### Crystals of space group P-3m1: search by volume per atom

Problem: which of 9 crystals of space group P-3m1 has a volume per atom of 25.108 Å³ within 0.500 Å³? The volume per atom is calculated one candidate at a time with PBE in VASP.

The mean atomic mass of each candidate, known beforehand, is given in the table.

```
candidate,mean atomic mass (u)
LaLuAl2O6,46.38
ScTaFe4,74.88
Na2LiFeF6,22.28
Zr2InS3,65.57
Ba2MgBr6,86.49
Hf2TiC2N,73.81
TiNbMn4,60.09
MgSn2Se2S,75.29
TiTl2F6,63.40
```

For crystals of space group P-3m1, earlier results indicate that the volume per atom is mostly larger where the mean atomic mass is higher. The search uses this as a guide.

Calculation begins with Hf2TiC2N, which gives 11.541 Å³. Too low. Next: Ba2MgBr6, with a higher mean atomic mass (86.49 u). Result: 35.256 Å³. A linear estimate gives about 81.06 u for the mean atomic mass required. Among the candidates not yet calculated, MgSn2Se2S is closest at 75.29 u. Its result is 24.786 Å³. The tolerance is met, and this crystal is the one looked for. The search took three runs.